We next determine the pressure that gives Au5HCl4 (I4/mmm) a band gap of 0.25 eV, within 0.01 eV, through a series of r2SCAN+D3(BJ) calculations in the unnamed code. Runs are available at 0, 1.5, 3 and 4.5 GPa and at no other settings.

Our first calculation was done at 0 GPa. It yields 0.22 eV. Because the first run was already at a limit of the range and came out too low, the remaining choices all fall on one side. 3 GPa was next in line and produced 0.31 eV. From a straight line through the last pair of results, the target should be reached near 1.0 GPa. The nearest setting available to us is 1.5 GPa, and it yields 0.25 eV. This meets the target of 0.25 eV within the tolerance, which concludes the search.